# Reaching a target band gap in Ca2TeSe (R3m) by adjusting the strain along [0001] under uniaxial stress

Which strain along [0001] under uniaxial stress gives Ca2TeSe (R3m) a band gap of 2.56 eV, within 0.01 eV? Calculations with PBEsol, carried out in VASP 6.6.1, settle this. No settings other than -1.5, -0.75, 0, +0.75 and +1.5 % can be run.

The initial run is made at 0 % and gives 2.52 eV. The target lies above this value. A second run at -0.75 % is needed to see which way the value moves. It returns 2.56 eV. This result is within the tolerance. No further run is needed.